Using HSE06 in the unnamed plane-wave code, we calculate the maximum zone-centre phonon frequency without LO shift of 10 crystals that contain sodium one at a time until one lies within 20.0 cm⁻¹ of 744.4 cm⁻¹.

The table below lists the volume per atom of each candidate from earlier calculations.

| candidate | structure | volume per atom (Å³) |
|---|---|---|
| BaNaNb2O6 | P4/mmm | 12.91 |
| NaGa2AgTe4 | I-4 | 32.62 |
| NaAlTe2 | I-42d | 34.03 |
| BaNaTi2O6 | P4/mmm | 12.04 |
| NaZn2AlTe4 | I-42m | 31.51 |
| NaNbO3 | P4mm | 12.38 |
| NaCdAgSiS4 | I-4 | 23.33 |
| BaNaTa2O6 | P4/mmm | 12.96 |
| Na3N | ReO3 type | 25.96 |
| BaNaZr2O6 | P4/mmm | 14.47 |

Earlier results for crystals that contain sodium show that those with a larger volume per atom mostly have a lower maximum zone-centre phonon frequency without LO shift. This guides the choice of the next candidate.

For NaZn2AlTe4, the first candidate, the calculation gives 315.6 cm⁻¹.

Since the value is below the target, the next choice is BaNaTa2O6, whose volume per atom is smaller at 12.96 Å³. The result is 770.3 cm⁻¹.

A straight line through the last two results puts the target at a volume per atom of about 14.02 Å³. Of those left, BaNaZr2O6 comes nearest (14.47 Å³), and it gives 742.5 cm⁻¹.

This crystal is the one that was looked for, and the search ends.